Target: a minimum direct gap of 1.16 eV, with a tolerance of 0.09 eV, from a pool of 10 crystals of three elements. We calculate candidates one by one with PBE+D4 in CP2K. For each candidate, the mean nearest-neighbour distance is already known from earlier calculations, as listed here.

| candidate | structure | mean nearest-neighbour distance (Å) |
|---|---|---|
| Al3BAs4 | P-43m | 2.26 |
| BaLiF3 | cubic perovskite | 2.18 |
| GaAgO2 | P6_3/mmc | 2.04 |
| NaAgO | I4/mmm | 2.16 |
| NaNO2 | Imm2 | 1.58 |
| Zn4Se3O | P-43m | 2.21 |
| MgZnO2 | R3m | 1.99 |
| Cd6Se5S | P3m1 | 2.63 |
| InSbSe3 | R3m | 2.78 |
| GaAlN2 | P-4m2 | 1.91 |

In earlier results for crystals of three elements, the minimum direct gap was mostly smaller where the mean nearest-neighbour distance was larger. This tells us which candidate to try next. The first candidate is GaAgO2, and its minimum direct gap comes out as 1.68 eV. Too high, which points to a larger mean nearest-neighbour distance. NaAgO, at 2.16 Å, gives 1.41 eV. Drawing a line through the last two points, the target sits near a mean nearest-neighbour distance of 2.27 Å. Al3BAs4 comes closest with 2.26 Å and gives 1.22 eV. So this crystal is the one we were looking for.